# Adjustment of pressure for a prescribed lattice parameter b of CoNiMo2Si8 (P2/m)

At which pressure does the lattice parameter b of CoNiMo2Si8 (P2/m) reach 3.65 Å, within 0.01 Å? This is determined by calculations with PBE in VASP 6.6.1. No settings other than 0, 4, 8 and 12 GPa were considered in the calculations.

A first run is made at 0 GPa. It gives 3.68 Å. The next run used 8 GPa, which gave 3.62 Å. This setting was chosen on the side indicated by physics, since pressure usually shortens the lattice parameters and the preceding value was too high.

A linear estimate through the last two results gives about 4.0 GPa. The closest available setting, 4 GPa, is used next and yields 3.64 Å. The search ends at 4 GPa, where 3.64 Å meets the target. Three runs were needed.